In this search, the setting that changes is the biaxial strain in the (001) plane, and the goal is a strain normal to the plane of -0.4 % for CrCo2CuO4 (C2/m), within 0.1 %. All runs use PET-OMat-S in UPET. The calculations can only be carried out at a fixed set of settings, namely -1, -0.5, +0.5 and +1 %.

We begin at +1 %, which gives -0.9 %. With the current result too low, physics offers a clear hint: a crystal that is stretched in a plane usually gets thinner across it. Following that hint, the search moves to +0.5 %, which gives -0.4 %. With this, the target of -0.4 % is met within the tolerance, and no further runs are needed.